Task: among 12 crystals that contain gallium, find one whose bulk modulus is 72.8 GPa, within 3.0 GPa. The bulk modulus comes from PBE calculations in CP2K 2026.2, done one at a time.

Known values of the volume per atom, from earlier calculations, are listed for each candidate below.

```
candidate      structure  volume per atom (Å³)
Al3Ga2InP6          P31m                 21.77
AlGa                R-3m                 17.55
AlGaB2P4           P-42m                 16.01
Ga2Au       antifluorite                 19.89
CsKGaAgF6          F-43m                 17.40
Ga4SbAs3           P-43m                 25.59
GaInP2              P3m1                 23.85
AlGa2Sb3            P3m1                 30.36
CaLiGaAs2           P3m1                 22.00
Ti2AlGa             Cmmm                 16.01
GaInSb2              R3m                 33.55
GaInAs2             P3m1                 26.94
```

The search relies on a trend seen in earlier results for crystals that contain gallium. Those with a larger volume per atom mostly have a lower bulk modulus.

1. CaLiGaAs2 is calculated first. The result is 43.7 GPa.
2. That is too low, so the next candidate has a smaller volume per atom: AlGaB2P4, with 16.01 Å³. It gives 109.3 GPa.
3. The last two results, on a straight line, point to a volume per atom of about 19.34 Å³. Among those left, Ga2Au is closest with 19.89 Å³. Its result is 71.2 GPa.

This crystal meets the target, which ends the search after three runs.